Looking for the right maximum zone-centre phonon frequency without LO shift among crystals with the zinc-blende structure

The question is which of 12 crystals with the zinc-blende structure reaches a maximum zone-centre phonon frequency without LO shift of 192 cm⁻¹, give or take 20 cm⁻¹. Each candidate gets its own PET-OMat-S calculation in UPET 0.3.1. From earlier calculations we already know the bulk modulus for every candidate. The table lists them.

```
candidate  bulk modulus (GPa)
SiC                    210.82
CdTe                    34.21
SnC                    118.84
FeN                    254.08
ZnS                     69.47
CdS                     53.51
ZnSe                    55.62
TiC                    158.93
MgTe                    30.05
InAs                    48.98
ZnTe                    40.97
ZnO                    128.11
```

Here's a helpful pattern: among crystals with the zinc-blende structure, the bulk modulus and the maximum zone-centre phonon frequency without LO shift tend to rise together. A higher bulk modulus mostly means a higher maximum zone-centre phonon frequency without LO shift.

Starting with CdS, the result is 217 cm⁻¹. The value being too high, the search turns to InAs, which has a lower bulk modulus (48.98 GPa). Its calculated value is 199 cm⁻¹. This crystal fits, and the search ends after two runs.